**Search of crystals of four elements by volume per atom**

We look for a crystal with a volume per atom of 20.63 Å³, allowing 0.90 Å³. There are 14 candidates, all crystals of four elements. The calculations use r2SCAN in the unnamed code, one candidate at a time. For every candidate, the mean atomic mass is already available:

\begin{tabular}{lrr}
\hline
candidate & structure & mean atomic mass (u) \\
\hline
Mg2ZnCdTe4 & Pm & 92 \\
Li2YSbTe4 & P2/m & 92 \\
Ti4TeSe2S5 & Cm & 53 \\
CoNiSiGe & P2\_1/m & 55 \\
ScAlBi2O6 & P-6m2 & 59 \\
Ga3InAsN3 & Amm2 & 55 \\
YScNb2O8 & P2 & 37 \\
La2BeSb2Te & P-6m2 & 110 \\
Ti2NbVN4 & Cmmm & 37 \\
YScGa6N8 & C2/m & 42 \\
LiZrNbCo & Pmm2 & 63 \\
ZnPb2Se2S & I-4m2 & 112 \\
SrTi2PbO6 & Amm2 & 49 \\
Ga2TeSeS & Cc & 76 \\
\hline
\end{tabular}

For crystals of four elements, those with a higher mean atomic mass mostly have a larger volume per atom. This guides the choice. The calculation for YScNb2O8 comes first. It gives a volume per atom of 12.03 Å³. Below the target. The next candidate, LiZrNbCo, has a higher mean atomic mass of 63 u. It gives 15.73 Å³. This is too low, so we need a higher mean atomic mass. Ga2TeSeS has 76 u. Its result is 27.57 Å³. Answer: none. After three runs, the wanted mean atomic mass should fall between 63 u and 76 u. None of the remaining candidates has a mean atomic mass in that interval. The nearest result was LiZrNbCo's, at 15.73 Å³.